This search covers 10 crystals of four elements. The target is an elastic constant C12 of 114.6 GPa, within 4.0 GPa, calculated with PBE in the unnamed code for one candidate at a time. The mean nearest-neighbour distance of every candidate is known from previous calculations and is tabulated as follows.

\begin{tabular}{lr}
\hline
candidate & mean nearest-neighbour distance (Å) \\
\hline
LaZnSbS (P4/nmm) & 2.8091 \\
TaAlWC (R3m) & 2.3166 \\
ScAl3Ga2N6 (P3m1) & 1.9338 \\
Cs2RbGe3I9 (P-3m1) & 3.2389 \\
KLaSn2O6 (Fm-3m) & 2.2175 \\
AlInCdO4 (R3m) & 2.0160 \\
Al2InCuO4 (P-6m2) & 1.9601 \\
Cs2ZrBr2F4 (P4/mmm) & 2.6297 \\
AlGaIn2S6 (R3) & 2.4617 \\
La2YAl3O9 (P4/mmm) & 2.0366 \\
\hline
\end{tabular}

The choice is guided by earlier results for crystals of four elements: in these, a larger mean nearest-neighbour distance mostly accompanies a lower elastic constant C12. Starting with TaAlWC, the result is 98.8 GPa. The value lies below the target. The next candidate has a smaller mean nearest-neighbour distance: KLaSn2O6, at 2.2175 Å, which gives 81.4 GPa. The result for KLaSn2O6 moved away from the target, contrary to the rule of thumb. The mean nearest-neighbour distance therefore does not decide the matter alone. The search continues. As the value is below the target, Al2InCuO4 is tried next, having a smaller mean nearest-neighbour distance (1.9601 Å). It yields 78.5 GPa. Against the rule of thumb, Al2InCuO4 lies further from the target. Other factors besides the mean nearest-neighbour distance evidently play a part, and the search goes on. As the value is below the target, ScAl3Ga2N6 is tried next, having a smaller mean nearest-neighbour distance (1.9338 Å). It yields 112.0 GPa. The crystal therefore meets the requirement, and the search stops after four runs.